This section searches for the pressure that brings the band gap of SrSiO3 (cubic perovskite) to 3.4 eV, to within 0.1 eV, using SG4 calculations in VASP. For this question the available settings are 0, 5, 10 and 15 GPa. No other values can be computed.

A first run is made at 5 GPa. It gives 3.2 eV. This is too low. With only one run, the direction is not yet known, so a second run is made at 10 GPa. It gives 3.5 eV. The result lies within the tolerance, and the search stops here. By interpolation between the runs, the setting for exactly 3.4 eV is about 8.33 GPa.